Screening of crystals that contain titanium for a target Young's modulus

Calculations with PET-OMat-S in UPET 0.3.1 are made, candidate by candidate, to find which of 12 crystals that contain titanium reaches a Young's modulus of 132.0 GPa within 7.0 GPa.

The table below lists the formation energy of each candidate, taken from earlier calculations.

| candidate | structure | formation energy (eV/atom) |
|---|---|---|
| TiCu2Mo | Pmmm | 0.07 |
| Ti2Ta | cubic Laves | 0.19 |
| Ti2Pt2Si3Ge | Pm | -0.54 |
| Ti3AlCoNiRh2 | Amm2 | -0.62 |
| Ti6CrGeC4 | P-6m2 | -0.69 |
| TiAlNi2 | Heusler | -0.63 |
| Ti4AlGeC2 | P-6m2 | -0.79 |
| Ti4V2CN | P-3m1 | -0.59 |
| TiTaC2 | P4/mmm | -0.82 |
| Ti4Ni4Si3Ge | Pm | -0.78 |
| ZrTiSiGe | Pmmm | -0.52 |
| TiMoSi2 | R-3m | -0.14 |

The choice is guided by earlier results for crystals that contain titanium, in which a higher formation energy mostly came with a lower Young's modulus.

The first candidate is Ti6CrGeC4, with a calculated Young's modulus of 265.3 GPa. With the result too high, TiMoSi2 is calculated next, as its formation energy of -0.14 eV/atom is higher. The value obtained is 95.2 GPa. With the result too low, ZrTiSiGe is calculated next, as its formation energy of -0.52 eV/atom is lower. The value obtained is 80.0 GPa. A step away from the target is seen for ZrTiSiGe, against the rule of thumb. The formation energy is thus not all that matters. The search is resumed. A lower formation energy is sought because the last value is too low. The candidate TiAlNi2 (-0.63 eV/atom) is taken and gives 162.9 GPa. The last two results, joined by a straight line, point to a formation energy of about -0.59 eV/atom. The candidate Ti4V2CN, with -0.59 eV/atom, lies closest and gives 132.3 GPa. This is the crystal that was looked for. The search is concluded after five runs.